At which strain along [0001] under uniaxial stress does the volume per atom of Si3Ge (P3m1) reach 21.38 Å³, within 0.03 Å³? We answer this with PBE calculations in CP2K 2026.2. Runs are only possible at the settings -1.6, -0.8, 0, +0.8 and +1.6 %.

The first run, at 0 %, gives 21.12 Å³.

So far the result is too low. It is known that stretching a crystal usually gives it more volume, so +0.8 % is the next setting to try. It gives 21.25 Å³.

A straight line through the last two runs reaches the target at about +1.60 %. The nearest available setting is +1.6 %, which gives 21.37 Å³.

This is within the tolerance, so the search ends.

The runs discussed on this page are summarised in the table below, in the order they were made.

| strain (%) | volume per atom (Å³) |
|---|---|
| 0 | 21.12 |
| 0.8 | 21.25 |
| 1.6 | 21.37 |